### Searching among sheets that contain copper for a given ionisation energy

Which of 10 sheets that contain copper has an ionisation energy of 6.981 eV, within 0.080 eV? To find out, the ionisation energy is calculated with PBE+D3(BJ) in VASP 6.6.1 for one candidate at a time.

The table that follows lists the mean nearest-neighbour distance of each candidate, taken from earlier calculations.

<table>
<tr><th>candidate</th><th>form</th><th>mean nearest-neighbour distance (Å)</th></tr>
<tr><td>CuTeBr</td><td>2 layers</td><td>2.497</td></tr>
<tr><td>CuCl2</td><td>3 layers</td><td>2.284</td></tr>
<tr><td>Cu2WS4</td><td>single layer</td><td>2.264</td></tr>
<tr><td>LiHf2CuSe5</td><td>single layer</td><td>2.556</td></tr>
<tr><td>GaCuBr4</td><td>single layer</td><td>2.564</td></tr>
<tr><td>CuAgI2</td><td>2 layers</td><td>2.705</td></tr>
<tr><td>LiCuBr2</td><td>2 layers</td><td>2.481</td></tr>
<tr><td>CuAuO4F2</td><td>2 layers</td><td>1.630</td></tr>
<tr><td>Cu2WSe2S2</td><td>2 layers</td><td>2.296</td></tr>
<tr><td>CuI</td><td>turned 180°, I over a hollow</td><td>2.594</td></tr>
</table>

Among sheets that contain copper, a larger mean nearest-neighbour distance has mostly gone together with a lower ionisation energy in earlier results, and the search makes use of this.

For CuI, the first candidate, the calculation gives 4.671 eV. This is too low, so a crystal with a smaller mean nearest-neighbour distance comes next: CuAuO4F2, with 1.630 Å. It gives 7.014 eV. Here the target of 6.981 eV is met, and the crystal in question has been found after two runs.